At which strain along [0001] under uniaxial stress does the transverse strain of AlBiO3 (R3c) come to 0.26 %, within 0.02 %? I answered this with calculations using PET-MAD-S 1.6 in UPET 0.3.1. Only -2.4, -1.2, +1.2 and +2.4 % can be used as settings.

I started at +1.2 %, which gives -0.09 %. At this point the result was too low. It is known that a crystal that is stretched in one direction usually shrinks across it, so the next run used -2.4 % and gave 0.25 %. The value is within the tolerance, so the search was complete after two runs.